The question is which of 12 crystals of space group Immm reaches a net spin moment per atom of 1.090 μB, within 0.050 μB. I compute the candidates one by one with PBE+U in VASP.

The volume per atom of each candidate is known from earlier calculations and is listed below.

```
candidate    volume per atom (Å³)
MgNi2O3                      9.39
Zn2Ni11O13                   9.50
CaEu2Zn8                    22.16
SrEu2Co6P6                  16.36
GdPtSi2                     18.45
Gd6GaRu2                    26.23
GdMnGe2                     18.71
CaNi2O3                     10.80
SrEu3Ta4O14                 14.11
BaSrV2O7                    13.38
Gd2LuRu4Ge4                 18.27
EuGa6Fe2Pt4                 16.43
```

For crystals of space group Immm, a larger volume per atom has mostly gone with a larger net spin moment per atom in earlier results, and this guided my choice.

SrEu3Ta4O14 comes first, and its net spin moment per atom is 0.954 μB. The result is too low. I move to a larger volume per atom and try SrEu2Co6P6 (16.36 Å³), which gives 1.107 μB. With this result, the search is complete. This is the crystal I was after.